**Locating the strain along [0001] under uniaxial stress that yields a desired transverse strain for VMo2Si2N5 (R3m)**

At which strain along [0001] under uniaxial stress does the transverse strain of VMo2Si2N5 (R3m) reach -0.14 %, within 0.03 %? We answer this with PBEsol calculations in the unnamed plane-wave code. No setting other than -1.5, -0.75, +0.75 and +1.5 % can be sampled.

At +1.5 %, the initial calculation yields -0.24 %.

The value obtained so far is too low. It is known that a crystal that is stretched in one direction usually shrinks across it, so the search moves to +0.75 % and obtains -0.13 %. The result is close enough to the target of -0.14 %, so no further runs are needed.